Which of these 11 point defects in crystals that contain arsenic has a change in volume per atom of 0.512 %, within 0.090 %? I calculated the change in volume per atom with r2SCAN+rVV10 in the unnamed plane-wave code, one candidate at a time. The table below gives the distance to the site's neighbours of each candidate, taken from earlier calculations.

```json
[
  {"candidate": "Ba2MgAs2", "crystal structure": "Cmc2_1", "defect": "Rb-doped, cell of 30 atoms", "mean distance to neighbours (Å)": 3.409},
  {"candidate": "Ga2In6As7P", "crystal structure": "Pm", "defect": "Mg-doped, cell of 32 atoms", "mean distance to neighbours (Å)": 2.575},
  {"candidate": "Ga7Sb3As4", "crystal structure": "R3", "defect": "N-doped, cell of 28 atoms", "mean distance to neighbours (Å)": 2.040},
  {"candidate": "In3CuAs2Te2", "crystal structure": "P-4m2", "defect": "Mn-doped, cell of 32 atoms", "mean distance to neighbours (Å)": 2.706},
  {"candidate": "Cd2Si2As3P", "crystal structure": "C2", "defect": "Se-doped, cell of 32 atoms", "mean distance to neighbours (Å)": 2.590},
  {"candidate": "As2Te3", "crystal structure": "C2/m", "defect": "Pb-doped, cell of 30 atoms", "mean distance to neighbours (Å)": 3.113},
  {"candidate": "Al4B4AsN7", "crystal structure": "Pm", "defect": "14.3% C", "mean distance to neighbours (Å)": 1.506},
  {"candidate": "Al3Ga4As5P2", "crystal structure": "R3m", "defect": "Si-doped, cell of 42 atoms", "mean distance to neighbours (Å)": 2.375},
  {"candidate": "Ga3In3SbAs5", "crystal structure": "P3m1", "defect": "Te-doped, cell of 48 atoms", "mean distance to neighbours (Å)": 2.794},
  {"candidate": "Ga3In4AsP6", "crystal structure": "Cm", "defect": "Si-doped, cell of 28 atoms", "mean distance to neighbours (Å)": 2.480},
  {"candidate": "AlGa2InSbAs3", "crystal structure": "Cm", "defect": "Ge-doped, cell of 32 atoms", "mean distance to neighbours (Å)": 2.523}
]
```

For point defects in crystals that contain arsenic, earlier results point to a pattern: a larger distance to the site's neighbours usually comes with a larger change in volume per atom. That is what I went by here.

The first candidate is Te-doped Ga3In3SbAs5, and its change in volume per atom comes out as 1.714 %. That is too high, so next is a crystal with a smaller distance to the site's neighbours: Si-doped Ga3In4AsP6, with 2.480 Å. It gives 0.513 %. This crystal is the match, and the search is finished after two runs.